Which of 11 crystals that contain hafnium has a bulk modulus of 263.9 GPa, within 6.0 GPa? Each candidate is calculated in turn. The calculations use PET-OMat-S in UPET.

Earlier calculations give the formation energy of each candidate. The table lists them.

```
candidate,formation energy (eV/atom)
ZrHfTi2N4 (P4/mmm),-1.7541
ZrHf2Ti3C2N4 (Amm2),-1.4967
Hf3CN2 (Cmcm),-1.5901
HfAgGe (I4/mmm),-0.3541
HfTiSiGe (Pm),-0.6714
Zr3HfNb2C3N3 (Pm),-1.2600
ZrHf2MoN4 (P2/m),-1.4372
HfCoSi (half-Heusler),-0.5798
HfZnN2 (I4_1/amd),-0.9836
HfMn3Fe3SiGe5 (P2),-0.2916
HfCuSn (P-62m),-0.2109
```

Earlier results cover crystals that contain hafnium. In them, a lower bulk modulus usually accompanies a higher formation energy. That trend guides which candidate comes next.

Zr3HfNb2C3N3 is calculated first. Its bulk modulus is 248.4 GPa. The result is too low. Next comes ZrHf2MoN4, with a lower formation energy of -1.4372 eV/atom. Its value is 261.9 GPa. It matches the target of 263.9 GPa. The search stops after two runs.